## Search over strain along [111] under uniaxial stress for a specified band gap of MgO (rock salt)

The aim is to find the strain along [111] under uniaxial stress that brings the band gap of MgO (rock salt) to 4.620 eV, within a tolerance of 0.010 eV. The calculations are carried out with PBEsol in VASP 6.6.1. The accessible settings are limited to 0, +0.75, +1.5 and +2.25 %, and the answer is therefore confined to these values.

A first calculation was made at 0 %. It gave 4.650 eV. Because the first run was made at the extreme setting and its result was too high, the search can proceed in one direction only. The run at +1.5 % followed and gave 4.499 eV. The target is enclosed by the runs at 0 % and +1.5 %. A run at +0.75 %, which lies between them, gave 4.576 eV. No available setting gives a result within the tolerance. The two settings on either side of the target of 4.620 eV are 0 % and +0.75 %, and the closer of them is 0 %, which gave 4.650 eV. Linear interpolation between their results indicates a setting of about +0.30 %.